**Finding a crystal with a chosen surface energy among films with (10-10) faces**

We look for a crystal with a surface energy of 0.68 J/m², give or take 0.09 J/m², among 15 films with (10-10) faces. Each candidate is calculated in turn with PET-MAD-S 1.6 in UPET 0.3.1.

The table below gives the mean nearest-neighbour distance for each candidate, taken from earlier calculations.

| candidate | crystal structure | film | mean nearest-neighbour distance (Å) |
|---|---|---|---|
| Ti3CN2(10-10) | P-3m1 | 10.4 Å | 2.0165 |
| Mg5Pb(10-10) | P-62m | 9.6 Å | 3.1261 |
| Co2NiSi6(10-10) | P-3m1 | 9.8 Å | 2.2726 |
| Cs3RbI2Br2(10-10) | R-3m | 6.0 Å | 3.4841 |
| ZnPbSeS(10-10) | P6_3mc | 6.8 Å | 2.5022 |
| TiMoN2(10-10) | P-3m1 | 9.9 Å | 2.0864 |
| MnCu(10-10) | R-3m | 4.2 Å | 2.2448 |
| PdTe2(10-10) | CdI2 type | 10.6 Å | 2.6775 |
| Al3CoNi2(10-10) | P-3m1 | 14.0 Å | 2.4115 |
| Al5InN6(10-10) | P31m | 4.8 Å | 1.8349 |
| Pd2Ge(10-10) | P-62m | 5.8 Å | 2.4807 |
| InP(10-10) | wurtzite | 14.5 Å | 2.5219 |
| InN(10-10) | wurtzite | 9.1 Å | 2.0924 |
| CdAuSn2(10-10) | P-3m1 | 3.9 Å | 2.7873 |
| Ba3BiN(10-10) | P6_3/mmc | 20.2 Å | 2.8878 |

In films with (10-10) faces, as earlier results show, the surface energy mostly decreases as the mean nearest-neighbour distance becomes larger. This served as our guide in the search.

For Ba3BiN(10-10), the first candidate, the calculated surface energy is 0.41 J/m². Since the value is too low, the next choice is CdAuSn2(10-10), with a smaller mean nearest-neighbour distance of 2.7873 Å. Its result is 0.45 J/m². The next candidate is chosen with a straight line through the last two results, which meets the target at a mean nearest-neighbour distance of about 2.2094 Å. This is closest to MnCu(10-10) (2.2448 Å), which gives 2.29 J/m². A straight-line estimate through the latest two results gives a mean nearest-neighbour distance of about 2.7195 Å. Of the candidates not yet calculated, PdTe2(10-10) lies nearest, at 2.6775 Å, and yields 0.29 J/m². A linear estimate from the last two results gives a mean nearest-neighbour distance of about 2.5931 Å. The closest remaining candidate is InP(10-10), at 2.5219 Å. It gives 0.64 J/m². Since this crystal meets the target, we stop here.